Here we're looking for the pressure that gives Ti (hcp) a volume per atom of 16.2 Å³, within 0.1 Å³. The calculations are done with PBEsol in Quantum ESPRESSO 7.5. Keep in mind that the choices are 0, 4, 8, 12 and 16 GPa. We can't do a run at any other setting.

First try: 0 GPa, which gives 16.7 Å³. So far the result is too high. The physics helps here: pressure lowers the volume per atom. Following that, we pick 4 GPa, which comes out at 16.2 Å³. That's within the tolerance of the target, so we can stop here.